Screening crystals that contain zirconium by bulk modulus

Which of these 15 crystals that contain zirconium reaches a bulk modulus of 245.5 GPa? A miss of up to 7.0 GPa is allowed. We compute the bulk modulus of one candidate after another, using PET-OMat-S in UPET.

We start from known values. Earlier calculations give the volume per atom listed here for each candidate.

```
candidate,volume per atom (Å³)
ZrHfMo2Si2 (Pmc2_1),16.789
CaZrAl8 (C2/m),19.284
CsYZr2O6 (P4/mmm),14.435
ZrHfTiAlN (Pmma),16.157
ZrNb3N4 (Pmm2),11.192
ZrAl2Sn (Pmm2),20.370
ZrHf2CN2 (C2),12.135
Zr2Hf2C3N (R-3m),12.612
ZrPd7As2 (I4/mmm),16.911
ZrHfSiGeS2 (Pmm2),17.292
ZrHf2CrC4 (C2/m),11.733
LaZrTaO6 (P312),14.655
Zr3VB4 (Pm),12.487
ZrHfAl3C4 (P-6m2),11.980
ZrHf2V2O10 (R3m),10.321
```

Earlier work on crystals that contain zirconium helps here. In those crystals, the bulk modulus mostly falls as the volume per atom rises. So we pick candidates accordingly.

1. We begin with ZrAl2Sn. It gives 79.1 GPa.
2. A smaller volume per atom should bring the value up. So we try Zr3VB4, at 12.487 Å³. The result is 179.4 GPa.
3. That is too low. So we pick a crystal with a smaller volume per atom: ZrHf2V2O10, whose volume per atom is 10.321 Å³. It gives 245.6 GPa.

This is the crystal we were looking for.